For Si2GeN4 (Cc), we are looking for the biaxial strain in the (010) plane that gives a minimum direct gap of 2.99 eV within 0.01 eV. Each run is an rVV10 calculation in Quantum ESPRESSO. For the geometry, we relied on structures relaxed earlier with PBE. Runs are only possible at -1, -0.5, 0, +0.5 and +1 %.

At 0 %, the starting point, the result is 3.14 eV. Too high so far. To see which way the value moves, we ran a second point at -1 % and got 3.23 eV. That moved us away from the target, so we turned around and ran +0.5 %, which gives 3.07 eV. From the last two points, a straight line hits the target at roughly +1.25 %. The closest setting on offer is +1 %, with a result of 2.99 eV. That result falls inside the tolerance, which completes the search.